This section describes how I searched 12 films with (10-10) faces for a surface energy of 2.21 J/m² (within 0.09 J/m²), computing the surface energy for each candidate in turn with PET-OMAD-S in UPET 0.3.1.

Earlier calculations provide the mean nearest-neighbour distance for each candidate, as listed in the following table.

| candidate | crystal structure | film | mean nearest-neighbour distance (Å) |
|---|---|---|---|
| TaCo2(10-10) | P6_3/mmc | 4.1 Å | 2.3771 |
| Mg2Zn3SnSe3S3(10-10) | P31m | 18.1 Å | 2.4095 |
| CuSn(10-10) | NiAs type | 3.5 Å | 2.5362 |
| CsRbCl2(10-10) | P-3m1 | 12.0 Å | 3.2283 |
| LiBr(10-10) | wurtzite | 7.2 Å | 2.4318 |
| Zn3Cd3TeSe3S2(10-10) | P31m | 18.9 Å | 2.4242 |
| MoN(10-10) | P6_3/mmc | 12.4 Å | 2.1164 |
| CdSe(10-10) | wurtzite | 14.9 Å | 2.5970 |
| Al3Pt2(10-10) | P-3m1 | 7.3 Å | 2.4723 |
| Al5GaN6(10-10) | P31m | 14.1 Å | 1.8653 |
| WAs(10-10) | wurtzite | 10.5 Å | 2.5000 |
| Pb6SeS5(10-10) | P-3m1 | 3.7 Å | 2.6374 |

Earlier results for films with (10-10) faces show that those with a larger mean nearest-neighbour distance mostly have a lower surface energy. I used this to guide the choice of the next candidate.

For the first candidate, CuSn(10-10), the calculation gives 0.79 J/m². The value is below the target. Moving to a smaller mean nearest-neighbour distance, I calculated MoN(10-10), whose mean nearest-neighbour distance is 2.1164 Å, and found 1.85 J/m². A linear estimate from the last two points gives a mean nearest-neighbour distance of about 1.9738 Å, so I chose Al5GaN6(10-10), whose mean nearest-neighbour distance of 1.8653 Å is the nearest among the remaining candidates. This gives 2.35 J/m². I stopped the search at this point. The results and the search rule put the wanted mean nearest-neighbour distance between 1.8653 Å and 2.1164 Å, but no untried candidate lies in this interval. Of the crystals I computed, Al5GaN6(10-10) came closest, at 2.35 J/m².